Which of 14 crystals that contain antimony has an effective electron mass of 0.50 mₑ, within 0.02 mₑ? To find out, we calculate the effective electron mass with r2SCAN in the unnamed plane-wave code, one candidate at a time. Previous calculations provide a starting point: the minimum direct gap of each candidate, shown here.

| candidate | structure | minimum direct gap (eV) |
|---|---|---|
| Al3GaSb2AsP | Pm | 1.15 |
| Al4Sb3As | P-43m | 1.31 |
| Al4SbAs3 | Cm | 1.54 |
| Sr2Sb2S3O2 | C2/m | 1.44 |
| Cs3K2AgSb2 | R-3m | 1.83 |
| InSb2BrO4 | P4/mmm | 2.10 |
| Al3Ga3Sb5As | P3m1 | 0.40 |
| AlGaInSb3 | Cm | 0.68 |
| NbAl2SbO8 | Cm | 3.97 |
| Ga6Sb5P | Pmm2 | 0.30 |
| In4SbAsP2 | I-42m | 0.33 |
| Li2TaSbO6 | R-3 | 4.15 |
| KSbS2 | C2/c | 1.90 |
| Al2SbAs | Pmm2 | 1.31 |

For crystals that contain antimony, earlier results show that minimum direct gap and effective electron mass tend to rise together: a larger minimum direct gap mostly means a larger effective electron mass. We use this to pick the next candidate. The search begins with Sr2Sb2S3O2, giving 0.38 mₑ. That is too low, so the next pick has a larger minimum direct gap: KSbS2, at 1.90 eV. It gives 0.49 mₑ. That settles it: this crystal is the one we were after.